### Screening sheets that contain selenium by electron affinity

The question is which of 12 sheets that contain selenium has an electron affinity of 5.08 eV, within 0.07 eV. The electron affinity is calculated with PBEsol in Quantum ESPRESSO, one candidate at a time.

The following table gives, for each candidate, the band gap obtained in earlier calculations.

| candidate | band gap (eV) |
|---|---|
| Zr3Se4S2 | 0.52 |
| HgSbSe3 | 0.55 |
| Al4Te2SeS | 1.68 |
| MgAl2Se4 | 1.26 |
| Sc2ZnSe4 | 0.99 |
| Na2SnH6Se6 | 1.93 |
| Zr3TiSe4S4 | 0.15 |
| W3MoSe8 | 1.59 |
| Bi4Sb2Se9 | 0.54 |
| SnPHSe3 | 1.40 |
| BiSb3Se6 | 0.54 |
| WMoSeS3 | 1.80 |

Earlier results for sheets that contain selenium point to a tendency for the electron affinity to be smaller when the band gap is larger, and the search makes use of this. The calculation for Al4Te2SeS, the first candidate, yields an electron affinity of 3.92 eV. As the result is too low, the search moves to a smaller band gap and takes HgSbSe3 (0.55 eV), which comes out at 4.97 eV. A linear estimate through the previous two points places the target at a band gap near 0.43 eV. Of the untried candidates, Zr3Se4S2 with 0.52 eV lies closest and comes out at 5.25 eV. That is too high, so a crystal with a larger band gap is chosen next: Bi4Sb2Se9, whose band gap is 0.54 eV. It gives 5.06 eV. With this the result falls inside the tolerance, which identifies the crystal that was looked for.